# A search over thickness of a film with (311) faces for a given mean nearest-neighbour distance in Ni (fcc)

The aim here is a mean nearest-neighbour distance of 2.3572 Å for Ni (fcc), accurate to 0.0020 Å, and the setting to vary is the thickness of a film with (311) faces. All runs use LDA in VASP 6.6.1. The calculations are limited to a fixed set of settings, namely 5.2, 8.3, 11.4 and 14.5 Å, and no values in between are available.

At 11.4 Å, the starting point, the result is 2.3753 Å. That is too high, and from one run we cannot tell which way to go. So we try 5.2 Å as well, which gives 2.3476 Å. The runs at 5.2 Å and 11.4 Å fall on either side of the target. So 8.3 Å is next, and it yields 2.3574 Å. That lies within the tolerance of the target, so the search ends here.